The question was at which pressure the lattice parameter c of SnGeSiC (Pmm2) would be 5.608 Å, with a tolerance of 0.007 Å. It was answered by runs with PET-OMAD-S in UPET 0.3.1. The runs were restricted to the following settings: 0, 1.5, 3 and 4.5 GPa.

The run at 0 GPa came first and gave 5.753 Å. The value so far was too high. Since pressure usually shortens the lattice parameters, the next run used 1.5 GPa, which gave 5.710 Å. A straight line through the last two runs reached the target at about 5.1 GPa. The nearest available setting, 4.5 GPa, gave 5.605 Å. This was within the tolerance, and the search ended.

The table below gives every run described above, in the order of execution.

<table>
<tr><th>pressure (GPa)</th><th>c (Å)</th></tr>
<tr><td>0</td><td>5.753</td></tr>
<tr><td>1.5</td><td>5.710</td></tr>
<tr><td>4.5</td><td>5.605</td></tr>
</table>